Which biaxial strain in the (001) plane gives CoNi7 (Fm-3m) a volume per atom of 10.00 Å³, within 0.01 Å³? Calculations with LDA in Quantum ESPRESSO 7.5 will tell us. Here the choice is fixed in advance: a run is possible at -1.5, -1, -0.5 and 0 % and at no other setting.

Our first run is at 0 %, and it returns 10.03 Å³. So far the result is too high. We know that stretching a crystal usually gives it more volume. That points us to -1 %, which comes out at 9.95 Å³. A straight line through the last two runs hits the target at about -0.37 %. The nearest available setting is -0.5 %, and there we get 9.99 Å³. That is within the tolerance, so we stop.